# Selection from crystals that contain indium by band gap

Which of 12 crystals that contain indium has a band gap of 1.5 eV, within 0.1 eV? To answer this, the band gap was calculated for one candidate at a time with LDA in GPAW 26.7.0. All crystal structures were relaxed beforehand with PBEsol.

The table that follows gives the mean atomic mass of each candidate, known in advance.

```
candidate,mean atomic mass (u)
InS (Pnnm),73.44
GaIn2As2N (Imm2),77.20
Al2GaIn2N5 (C2),42.34
ScInSi2O7 (C2),29.81
In3P2N (P3m1),70.07
YGa4InN6 (Cm),47.22
AlInAs2 (P-4m2),72.91
Al2Ga3InN6 (P3m1),38.50
GaIn2BAs4 (Pm),76.23
Ga2In3N5 (Cm),55.39
In4As3P (Pc),89.38
GaIn3As4 (P3m1),89.23
```

Since, for crystals that contain indium, a higher mean atomic mass has mostly been found together with a smaller band gap, this trend served as a guide for the choice.

The first candidate is GaIn2As2N, with a calculated band gap of 0.0 eV.

Since the value is below the target, the next choice is YGa4InN6, whose mean atomic mass is lower at 47.22 u. The result is 1.3 eV.

From a straight line through the two most recent results, the target corresponds to a mean atomic mass of roughly 42.61 u. The nearest remaining candidate, Al2GaIn2N5 (42.34 u), gives 1.5 eV.

This matches 1.5 eV within the tolerance, and the search ends with this crystal.